### Biaxial strain in the (0001) plane as a means to set the band gap of GaAlN2 (P3m1)

Using GPAW with HSE06@PBE, we search for the biaxial strain in the (0001) plane that brings the band gap of GaAlN2 (P3m1) to 4.099 eV within 0.020 eV. The calculations use structures previously relaxed with PBEsol. Calculations are available only at 0, +1, +2 and +3 %.

A first calculation at 0 % yields 4.219 eV. The opening run at an extreme setting came out too high, which leaves settings on one side only. At +1 %, the value is 4.113 eV. This is within tolerance of the target, and no further runs are needed.